We want the change in volume per atom of MnNi (P4/mmm) to equal -6.35 %, within 0.20 %. The setting we vary is the pressure. Each run is an MEAM calculation in LAMMPS 22 Jul 2025. Keep in mind that only a few settings are available. They are 3, 6, 9 and 12 GPa.

We begin at 3 GPa. The first run gives -1.78 %. The first run sat at one end of the range of settings, and its result came out too high. That leaves settings on one side only. The next run, at 9 GPa, gives -4.88 %. Let us use a straight line through the last two results. It suggests about 11.8 GPa. The closest setting we can run is 12 GPa. The result there is -6.25 %. That is what we wanted. The target of -6.35 % is reached within the tolerance, and the search ends after three runs.